Goal: find the strain along [010] under uniaxial stress at which SrHgPBr (Pmm2) has a mean nearest-neighbour distance of 2.7638 Å within 0.0008 Å, using PBE+D3(BJ) calculations in VASP 6.6.1. At settings other than -2, -1, 0, +1 and +2 %, no runs can be done.

A first calculation at 0 % returns 2.7678 Å. It is known that stretching a crystal usually moves its atoms apart. With the current value too high, that points to −2 %, and the run there gives 2.7616 Å. Drawing a straight line through the last two points puts the target near −1.3 %, so −1 % comes next and gives 2.7643 Å. This falls within the tolerance, so the search for 2.7638 Å ends with three runs.